Zn2TeS (R3m): strain along [0001] under uniaxial stress required for a given minimum direct gap

The strain along [0001] under uniaxial stress at which the minimum direct gap of Zn2TeS (R3m) equals 0.87 eV, to within 0.01 eV, is found by calculations in GPAW with GLLB-SC. The geometries come from an earlier relaxation with PBEsol. Only the following settings are available for calculation: -1.5, -1, -0.5 and 0 %.

A first calculation at -1.5 % returns 0.96 eV. The first run lies at a limit of the range, and its result is too high. Only one direction is left. The run at -1 % gives 0.94 eV. Not yet far enough. Continuing to 0 % yields 0.87 eV. The result lies within the tolerance, and the search stops here, after three runs.

All runs are summarised below, in the order of execution.

| strain (%) | minimum direct gap (eV) |
|---|---|
| -1.5 | 0.96 |
| -1 | 0.94 |
| 0 | 0.87 |